To identify a crystal with a maximum zone-centre phonon frequency without LO shift of 474.00 cm⁻¹ (tolerance 10.00 cm⁻¹) among 12 crystals of space group P-4m2, LDA calculations were run in SIESTA for one candidate at a time.

Values of the bulk modulus from earlier calculations are given for all candidates in the table that follows.

| candidate | bulk modulus (GPa) |
|---|---|
| GaInP2 | 77 |
| Al2BiAs | 57 |
| AlTlSb2 | 47 |
| LiAgPbN2 | 95 |
| Na2MgZnAs2 | 45 |
| CdCoO2 | 131 |
| LiIn3P2Te2 | 45 |
| In3CuP2Te2 | 63 |
| SnPbC2 | 110 |
| Al2SbAs | 64 |
| Ga2SbAs | 61 |
| In2BiAs | 47 |

For crystals of space group P-4m2, previous results indicated that a higher bulk modulus was mostly accompanied by a higher maximum zone-centre phonon frequency without LO shift. This trend was used to choose the next candidate. The initial candidate, In2BiAs, gave a maximum zone-centre phonon frequency without LO shift of 198.51 cm⁻¹. Since the value fell short of the target, the next candidate had a higher bulk modulus. This was SnPbC2 (110 GPa), which gave 594.15 cm⁻¹. According to a linear estimate, the target corresponded to a bulk modulus of about 91 GPa. The next candidate was LiAgPbN2 (95 GPa), which gave 467.89 cm⁻¹. This crystal was therefore the one sought, and the search ended.